A wanted elastic constant C11 among crystals that contain zinc

Among 12 crystals that contain zinc, which one comes to an elastic constant C11 of 109.43 GPa, within 5.00 GPa? To find out, SevenNet-l3i5 calculations are run in SevenNet, one crystal at a time.

The table below collects the formation energy for every candidate, as found in earlier calculations.

| candidate | structure | formation energy (eV/atom) |
|---|---|---|
| Zn2Hg2SeS3 | P3m1 | -0.4189 |
| ZnCd2Se2S | I-4m2 | -0.6581 |
| ZnIn2S4 | I-4 | -0.6381 |
| Zn4Te3Se | P3m1 | -0.5155 |
| CaZnCdO3 | P3m1 | -1.6980 |
| ErZnPb | half-Heusler | -0.3402 |
| CaZn3O4 | P3m1 | -1.7283 |
| RbKZn2F6 | P4/mmm | -2.5915 |
| Mg5ZnSe6 | R3 | -1.1534 |
| ZnSn3O4 | Pm-3m | -0.8335 |
| ZnCu2O3 | P-3m1 | -0.6711 |
| Li4Zn2SnPb | R-3m | -0.2423 |

For crystals that contain zinc, earlier results suggest that formation energy and elastic constant C11 move in opposite directions: a higher formation energy usually means a lower elastic constant C11. This is how the candidates are chosen.

The search begins with ZnSn3O4, whose elastic constant C11 is 174.02 GPa. Since the value lies above the target, we take ErZnPb, whose formation energy is higher at -0.3402 eV/atom. Its result is 106.38 GPa. So this crystal meets the target 109.43 GPa, and no further candidates need to be checked.